Calculations with PBEsol in GPAW 26.7.0 were made to find at which strain along [0001] under uniaxial stress the density of In2SbP (R3m) would come to 5.341 g/cm³, with a tolerance of 0.004 g/cm³. Only the settings -1.5, -0.75, 0, +0.75 and +1.5 % were open to calculation.

The value obtained in the first run, at -1.5 %, was 5.403 g/cm³.

So far the result had been too high. It is known that stretching a crystal usually lowers its density. The search therefore moved to -0.75 %, and this gave 5.383 g/cm³.

A straight line through the two most recent runs met the target at roughly +0.83 %. Since +0.75 % was the nearest available setting, it was taken next. It gave 5.343 g/cm³.

It fell within the tolerance, so the search stopped at this point.